At which biaxial strain in the (001) plane the band gap of MgSb2O6 (P4_2/mnm) reaches 0.955 eV, within 0.020 eV, is determined below by a series of PW91 calculations in FLEUR. The calculations used structures previously relaxed with PBE. The available runs are restricted to the settings -1.5, 0, +1.5 and +3 %.

The search starts at 0 %, where the result is 1.071 eV. As the value is too high and its dependence on the setting is not yet known, the next run is placed at -1.5 %. It gives 1.200 eV. From the last two runs, a linear estimate puts the target at approximately +1.3 %. The next run is therefore at +1.5 %, the nearest setting available, and gives 0.950 eV. This meets the target within the tolerance, and the search is concluded.